Our task is to find, among 11 crystals that contain rhodium, a crystal whose density of states near the Fermi level is 0.31 states/eV per atom, within 0.01 states/eV per atom. We use PBE in PySCF and calculate one candidate after another. The crystal structures themselves come from an earlier relaxation with PBEsol, a separate method.

The table below lists the mean atomic mass of each candidate, which we already know.

```
candidate,structure,mean atomic mass (u)
Rh4AsP,R-3m,86.3
Rh4PbAs,R-3m,115.6
LaRh3B2,P6/mmm,78.2
GdRh3B,Pm-3m,95.4
AlCuRh,half-Heusler,64.5
AlRh,CsCl type,64.9
AgRh3,P4/mmm,104.2
Rh4SbAs,R-3m,101.4
Rh4SnAs,R-3m,100.9
Rh4SiAs,R-3m,85.8
Al3Rh,Cu3Au type,46.0
```

We can use a trend seen in earlier results for crystals that contain rhodium. Those with a higher mean atomic mass mostly have a higher density of states near the Fermi level, which tells us where to look. The first candidate is Rh4SnAs, which gives 0.57 states/eV per atom. Too high. So we look for a lower mean atomic mass and choose LaRh3B2, at 78.2 u. Its result is 0.52 states/eV per atom. To bring the value down, we go to a crystal with a lower mean atomic mass: AlCuRh, at 64.5 u. This gives 0.45 states/eV per atom. That is too high, so next we try a crystal with a lower mean atomic mass: Al3Rh, whose mean atomic mass is 46.0 u. It gives 0.31 states/eV per atom. So this is the crystal we were looking for, and the search stops here after four runs.